This search targets a mean nearest-neighbour distance of 2.300 Å, within 0.001 Å, for TiNbAlC (P-6m2), varying the biaxial strain in the (0001) plane. All runs use PET-OMAD-S in UPET 0.3.1. Calculations are available only at the following settings: -0.8, 0, +0.8 and +1.6 %.

The first run, at 0 %, gives 2.304 Å. It is known that stretching a crystal usually moves its atoms apart. As the value was too high, the search moved to −0.8 %, and the result was 2.298 Å. Neither −0.8 % nor 0 % gives a result within the tolerance of the target value, although the target of 2.300 Å lies between their results and no setting lies between them. The best available result is 2.298 Å, at −0.8 %. By linear interpolation, the target would be reached near −0.53 %.